### Choosing among bismuth-doped crystals to match a set substitution energy

Using PET-OMat-S in UPET, we look through 11 bismuth-doped crystals one by one for a substitution energy of 7.738 eV, within 0.300 eV. From previous calculations, the change in volume per atom of each candidate is as follows.

```
candidate	crystal structure	defect	change in volume (%)
ZrTiO4	P2/c	Bi-doped, cell of 24 atoms	5.1
ZrTi3N4	Cmmm	Bi-doped, cell of 32 atoms	2.8
SiGeSn2	R3m	Bi-doped, cell of 28 atoms	1.4
InTe	rock salt	Bi-doped, cell of 32 atoms	1.2
Si2Ge3Sn	C222	Bi-doped, cell of 24 atoms	4.2
Si5Sn	P3m1	Bi-doped, cell of 24 atoms	1.0
FeSb3	Im-3	Bi-doped, cell of 32 atoms	0.6
CaPd2Ge2	I4/mmm	Bi-doped, −1.5% biaxial strain in the (001) plane, cell of 25 atoms	2.4
Ba2SrPt3Sb3	R32	Bi-doped, cell of 36 atoms	0.5
Ta2WMo2C5	P3m1	Bi-doped, cell of 40 atoms	2.5
ZrTi2Pb3O9	P4mm	Bi-doped, cell of 30 atoms	-3.2
```

Previous results for bismuth-doped crystals point to a trend: a larger change in volume per atom mostly comes with a higher substitution energy. The search follows this trend.

A first calculation, for Bi-doped CaPd2Ge2, yields a substitution energy of 0.857 eV. The result is too low. Choosing a larger change in volume per atom, we take Bi-doped ZrTiO4, whose change in volume per atom is 5.1 %, and get 7.559 eV. That makes this the crystal we were after, and the search is complete.